# A screen of crystals that contain aluminium by maximum zone-centre phonon frequency without LO shift

Which of 13 crystals that contain aluminium has a maximum zone-centre phonon frequency without LO shift of 293.4 cm⁻¹, within 10.0 cm⁻¹? The maximum zone-centre phonon frequency without LO shift was calculated for one candidate at a time with PET-OMAD-S in UPET 0.3.1. Each candidate is listed below together with its known mean atomic mass.

```json
[
  {"candidate": "Ti5NbAl2C4", "structure": "P3m1", "mean atomic mass (u)": 36.19},
  {"candidate": "Al10WMo", "structure": "P312", "mean atomic mass (u)": 45.80},
  {"candidate": "AlIn4As5", "structure": "R3m", "mean atomic mass (u)": 86.09},
  {"candidate": "ZrAlC2", "structure": "P4/mmm", "mean atomic mass (u)": 35.56},
  {"candidate": "TaAl2W5", "structure": "P-4m2", "mean atomic mass (u)": 144.26},
  {"candidate": "AlIn4N5", "structure": "R3m", "mean atomic mass (u)": 55.63},
  {"candidate": "TaAl3", "structure": "I4/mmm", "mean atomic mass (u)": 65.47},
  {"candidate": "Sc4AlInN6", "structure": "C2/m", "mean atomic mass (u)": 33.81},
  {"candidate": "Al2In2SbAs3", "structure": "R3m", "mean atomic mass (u)": 78.77},
  {"candidate": "AlGa2In3Sb6", "structure": "Cm", "mean atomic mass (u)": 103.45},
  {"candidate": "TiAlWC", "structure": "P-6m2", "mean atomic mass (u)": 67.67},
  {"candidate": "Al3W2", "structure": "Fmmm", "mean atomic mass (u)": 89.73},
  {"candidate": "AlMo3", "structure": "Pm-3n", "mean atomic mass (u)": 78.71}
]
```

Among crystals that contain aluminium, a higher mean atomic mass has in earlier results mostly gone together with a lower maximum zone-centre phonon frequency without LO shift, and the search makes use of this.

The value obtained for Ti5NbAl2C4, the starting candidate, is 667.0 cm⁻¹.

The next candidate is AlGa2In3Sb6, selected for its higher mean atomic mass of 103.45 u, since the previous value was too high. Its result is 298.8 cm⁻¹.

This is the crystal that was looked for, and the search concludes after two runs.